Screening crystals that contain lutetium for a given band gap

We search 13 crystals that contain lutetium for a band gap of 2.02 eV, allowing 0.10 eV. The band gap of each candidate is computed separately with PBE in VASP.

For every candidate, the mean atomic mass is known beforehand and given below.

```
candidate    structure  mean atomic mass (u)
LuZr             P-6m2                133.10
Lu4Al3GaO12         R3                 52.13
LuAgO2        I4_1/amd                 78.71
LuYNb2O8            P1                 48.14
LuScP2          P4/mmm                 70.47
LuSbO4        P2_12_12                 60.12
Lu2AlGaO6         C2/m                 54.26
LuMn6Sn6        P6/mmm                 93.60
LuTaO4              Pc                 69.99
LuYSc2O6            Pm                 44.98
LuMnAg2O4         C2/m                 63.71
Lu4HfSe4O4        C2/m                 96.79
NaLuSeS         I4_1md                 77.25
```

Among crystals that contain lutetium, a higher mean atomic mass has mostly gone with a smaller band gap in earlier results, and the search uses this as a guide.

The first candidate is LuZr, and its band gap comes out as 0.00 eV. Since the value is below the target, we turn to Lu4HfSe4O4, with a lower mean atomic mass of 96.79 u. It returns 0.92 eV. The straight line through the last two results reaches the target at a mean atomic mass of about 53.38 u. Next is Lu2AlGaO6, whose mean atomic mass of 54.26 u is nearest, and the result is 3.40 eV. A linear estimate from the last two results gives a mean atomic mass of about 77.93 u. The closest remaining candidate is NaLuSeS, at 77.25 u, which yields 1.96 eV. The result is close enough to 2.02 eV, and this crystal completes the search.